Which of 10 crystals of space group Fm-3m that contain oxygen has a band gap of 2.872 eV, within 0.100 eV? To answer this, we calculate the band gap of one candidate after another with r2SCAN in the unnamed code.

Earlier calculations provide the volume per atom for every candidate. These values are collected below.

```
candidate,volume per atom (Å³)
Ba2ScZrO6,14.77
Ba2ScRuO6,13.49
Ba2ScSnO6,14.38
Ba2ScHfO6,14.62
Ba2HfTiO6,13.60
Ba2ZrSnO6,14.46
Ba2ZrTiO6,13.74
Ba2ScTiO6,13.63
Ba2CeRuO6,14.96
Ba2TiSnO6,13.40
```

Earlier results for crystals of space group Fm-3m that contain oxygen show that those with a larger volume per atom mostly have a smaller band gap. This guides the choice of the next candidate. Starting with Ba2TiSnO6, we obtain 3.413 eV. Since the value is too high, the next candidate should have a larger volume per atom. We choose Ba2HfTiO6 (13.60 Å³), which gives 2.899 eV. This crystal is therefore the one sought, and the search ends here.